Among 10 crystals of three elements, the aim is a minimum direct gap of 4.8 eV (tolerance 0.1 eV). Candidates are calculated one by one using PBE in GPAW. Prior relaxation of the structures used LDA. Each candidate's mean atomic mass, known in advance, is given in the table.

```
candidate	mean atomic mass (u)
ScTaO4 (I-4m2)	48
CsLaO2 (P4mm)	76
AlGa2N3 (P3m1)	35
GaPO4 (C222_1)	27
ZrHfSe4 (Pmmn)	98
TaAlO4 (I-4m2)	45
Ga7InP8 (P3m1)	53
Al2CdS4 (I-4)	42
ScSbTe3 (C2)	110
Cd2TeSe (P3m1)	108
```

Earlier results for crystals of three elements show that a higher mean atomic mass mostly goes with a smaller minimum direct gap, which guides the choice of candidates.

1. We start with Ga7InP8, which gives 1.0 eV.
2. The result falls short of the target. We turn to GaPO4, whose mean atomic mass is lower at 27 u, and obtain 4.8 eV.

The target is reached by GaPO4 at 4.8 eV, after two runs.